Which of 11 crystals that contain antimony reaches a mean nearest-neighbour distance of 2.14 Å, within 0.03 Å? To answer this, the mean nearest-neighbour distance is computed with MACE-MPA-0 in MACE for one candidate at a time.

Already known for every candidate, the mean atomic mass is given in the following table.

```
candidate	mean atomic mass (u)
K2NbSbO6 (Pmm2)	38.9
Na6SbAsO8 (P23)	28.9
BaNiCuSb2 (I-4m2)	100.6
Al2Ga2InSb5 (R3m)	91.7
Ta2NbSb (Ama2)	144.1
ZnAlSbSe (R3m)	73.3
Sc2GaIn2Sb5 (Imm2)	99.8
La2Sb (I4/mmm)	133.2
KSbSO2 (P4mm)	45.0
Al3SbPN (P3m1)	41.3
MnPtSb (P4_2/mmc)	123.9
```

For crystals that contain antimony, a higher mean atomic mass has mostly been found together with a larger mean nearest-neighbour distance in earlier results. The search uses this to decide which candidate to calculate next.

1. Beginning with La2Sb, the workflow obtains a mean nearest-neighbour distance of 3.32 Å.
2. With the last result too high, Na6SbAsO8 is chosen next for its lower mean atomic mass of 28.9 u. Its calculation gives 2.02 Å.
3. Drawing a straight line through the two most recent results places the target near a mean atomic mass of 38.5 u. The nearest remaining crystal is K2NbSbO6, at 38.9 u, which yields 2.15 Å.

Since the result lies within the tolerance around the target of 2.14 Å, this crystal is the one sought, and the search is complete.